The task was to set the pressure so that CaZrAg2Pb2 (P-62m) had a density of 9.40 g/cm³, within 0.04 g/cm³. Calculations with PBE in the unnamed code answered it. Runs were possible only at 0, 2, 4 and 6 GPa.

First we tried 0 GPa. That gave 8.66 g/cm³. So far the result was too low. It is known that pressure raises the density. That pointed to 2 GPa as the next setting. The run gave 8.92 g/cm³. From the last two runs, a straight line gave about 5.7 GPa. We took 6 GPa, the closest available. It gave 9.38 g/cm³. That met the tolerance. The search was over after three runs.